# Finding the biaxial strain in the (001) plane that gives Sc4InN5 (C2/m) the wanted density

So, for Sc4InN5 (C2/m), we're looking for the biaxial strain in the (001) plane where the density comes out at 5.06 g/cm³, within 0.01 g/cm³. Each run is a PBE calculation in VASP 6.6.1. Before guessing, remember that the setting can only be -1.6, -0.8, 0, +0.8 and +1.6 %, because those are the runs we are able to do.

Our first run is at 0 %, and it returns 5.12 g/cm³. So far the result is too high. We know that stretching a crystal usually lowers its density. That points us to +0.8 %, which comes out at 5.06 g/cm³. That is within the tolerance, so we stop.